Among 12 crystals that contain lead, which one has a band gap of 1.607 eV, within 0.080 eV? I find out with LDA calculations in VASP, one crystal at a time. All calculations start from structures relaxed with another method, HSE06. The mean atomic mass is known for all candidates. The table below shows it.

```
candidate           mean atomic mass (u)
SnPbO3 (I4/mcm)                     74.8
Pb5Te3Se2 (R-3m)                   157.7
ScTaPb2O6 (Fm-3m)                   73.6
SnPb4TeSe4 (R3m)                   139.1
SiPbO4 (F-43m)                      49.9
ScTaPb2O6 (I4/m)                    73.6
K2Ge2Pb2O7 (P-3)                    57.7
Pb2TeSe (C2/m)                     155.2
MgPb2S3 (Immm)                      89.1
ScTaPb2O6 (P2_1/c)                  73.6
Nb6PbO16 (Amm2)                     44.4
SnPb6Te7 (R-3m)                    161.1
```

In earlier results for crystals that contain lead, the mean atomic mass and the band gap mostly move in opposite directions: a higher mean atomic mass usually means a smaller band gap. I let this guide the search.

My first calculation is for SnPb6Te7, which gives 0.558 eV. I need a higher value, so I go to a crystal with a lower mean atomic mass. For MgPb2S3, with 89.1 u, I get 0.539 eV. Against the rule of thumb, MgPb2S3 takes me further from the target. The mean atomic mass alone does not decide the result, and I go on. Since the value is too low, I move to Nb6PbO16, whose mean atomic mass is lower at 44.4 u. The result is 1.643 eV. It matches the target of 1.607 eV within the tolerance, so this is the crystal I was looking for.